Which pressure gives SrTiAl2O6 (R32) the wanted lattice parameter c

To find the pressure that gives SrTiAl2O6 (R32) a lattice parameter c of 13.26 Å within 0.01 Å, I ran rigid-ion Morse calculations in LAMMPS. The setup allows runs at 0, 1.5, 3 and 6 GPa and at no other settings.

At 0 GPa, the first run gives 13.49 Å. The value so far is too high. Since pressure usually shortens the lattice parameters, the next run was 1.5 GPa, which gave 13.42 Å.

The last two runs give a linear estimate of about 4.9 GPa. The next run is at 6 GPa, the nearest setting, and gives 13.26 Å. That is close enough to 13.26 Å, so no further runs are needed.

All runs described above are listed below in the order they were made.

```
pressure (GPa)	c (Å)
0	13.49
1.5	13.42
6	13.26
```